## HfSiC2 (R3m): biaxial strain in the (0001) plane required for a given mean nearest-neighbour distance

This search determined the biaxial strain in the (0001) plane at which the mean nearest-neighbour distance of HfSiC2 (R3m) equalled 1.995 Å within 0.001 Å, using MACE-MPA-0 in MACE. Calculations could be carried out only at -2.4, -1.2, 0, +1.2 and +2.4 %.

At 0 %, the starting point, the result was 1.984 Å. The result up to this point was too low. Because stretching a crystal usually moves its atoms apart, the setting was changed to +2.4 %. This gave 1.996 Å. This met the tolerance, and the search stopped after two runs. By interpolation between the runs, a result of exactly 1.995 Å would correspond to about +2.20 %.